The question was at which biaxial strain in the (0001) plane the volume per atom of TaMo3S8 (P-6m2) would come to 18.5 Å³, with a tolerance of 0.1 Å³. Calculations with PBE+D3(BJ) in GPAW were used to answer it. The available settings were -1.5, 0, +1.5 and +3 %, and no runs were made at other values.

At 0 %, the first calculation gave 17.6 Å³. So far the value had been too low. It is established that stretching a crystal usually gives it more volume, so +1.5 % was chosen for the next run, and it gave 18.1 Å³. A linear estimate from the last two runs put the target at about +2.7 %, so we ran at +3 %, the closest setting available. It gave 18.5 Å³. The value fell within the tolerance around the target of 18.5 Å³, which ended the search.